Which of 13 crystals of space group I-4m2 that contain germanium has an elastic constant C13 of 129.30 GPa, within 3.00 GPa? To find out, we calculate the elastic constant C13 with MACE-MPA-0 in MACE 0.3.16 for one candidate after another. Earlier calculations provide the formation energy for all candidates. They are collected here.

```
candidate    formation energy (eV/atom)
LaGeAs                           −0.807
HfGeO4                           −2.663
HfTiSiGeO8                       −2.832
CeCuAgGe2                        −0.408
HfNbSiGeO8                       −2.744
YNbSiGeO8                        −2.720
Si3GeC2                           0.043
Ge4Pb                             0.142
LaNbGe2O8                        −2.367
SiGeO4                           −2.204
Ti3NiPt2Ge3                      −0.766
ZrHfGe2O8                        −2.713
LaTaSiGeO8                       −2.733
```

Earlier results for crystals of space group I-4m2 that contain germanium show that those with a higher formation energy mostly have a lower elastic constant C13. This guides the choice of the next candidate.

1. For the first candidate, LaNbGe2O8, the elastic constant C13 comes out as 120.62 GPa.
2. Too low. Moving to a lower formation energy, the search takes HfGeO4, at −2.663 eV/atom, which returns 128.36 GPa.

The search therefore ends with this crystal.